Target: a volume per atom of 12.744 Å³ for Al6Co2NiCuPt2 (Pmm2), within 0.005 Å³. Variable: strain along [001] under uniaxial stress. Method: PBEsol in VASP. Runs can be made only at 0, +0.8, +1.6 and +2.4 %. Settings in between cannot be run.

The search begins at +2.4 %, with a result of 12.780 Å³.

Because stretching a crystal usually gives it more volume and the current value is too high, the next setting to try is +1.6 %. This yields 12.747 Å³. This lies within the tolerance. The search ends.